A crystal with a set electron affinity, chosen from films that contain oxygen

The task is to find, among 12 films that contain oxygen, a crystal whose electron affinity lies within 0.1 eV of 4.9 eV. Candidates are calculated one after the other with TPSS in VASP. Structural relaxation had been done earlier, with PBEsol. For each candidate, the band gap is already known from earlier calculations and is given below.

| candidate | crystal structure | film | band gap (eV) |
|---|---|---|---|
| Zr2SeO3(100) | – | 10 Å, Se at the surface | 0.78 |
| GaInO3(100) | C2/m | 12.7 Å | 2.00 |
| Ba2SnO4(001) | – | 13 Å, Ba at the surface | 2.62 |
| TiSiN2O(010) | Cc | 5.8 Å | 2.04 |
| AlPO4(100) | I-4 | 10.1 Å | 4.28 |
| TiO2(101) | I4_1/amd | 10.5 Å | 2.61 |
| Al2O3(11-20) | R-3c | 9.5 Å | 3.53 |
| HfTiTeO3(001) | – | 7 Å, Te at the surface | 0.56 |
| MgO(110) | – | 7 Å, Mg at the surface | 2.12 |
| AlCoO3(0001) | R-3 | 17.1 Å | 1.00 |
| Y2HfGeO7(010) | Cm | 9.3 Å | 3.98 |
| GeSnO4(100) | Cmmm | 12.9 Å | 0.92 |

Since earlier results for films that contain oxygen show that those with a larger band gap mostly have a smaller electron affinity, the band gap of each candidate offered a guide to where its electron affinity would lie. The search starts with GeSnO4(100), which gives an electron affinity of 7.1 eV. This is above the target, and TiO2(101) is chosen next for its larger band gap of 2.61 eV. It yields 4.9 eV. This matches the target of 4.9 eV, so the search stops with this crystal.